# Finding the right biaxial strain in the (001) plane for a target minimum direct gap of GaInP2 (P-4m2)

For GaInP2 (P-4m2), which biaxial strain in the (001) plane brings the minimum direct gap to 0.73 eV, give or take 0.01 eV? We find out by running PBE in CP2K. In this set of calculations, runs are possible at -2, -1, 0, +1 and +2 % and nowhere in between.

Our first calculation is at 0 %, and it gives 0.69 eV.

The value is too low, and one run alone does not show the direction, so we add a run at -2 %. Result: 0.76 eV.

From a linear estimate, the target should lie near -1.1 %. The closest setting available is -1 %, giving 0.73 eV.

This is within the tolerance, and no further runs are needed.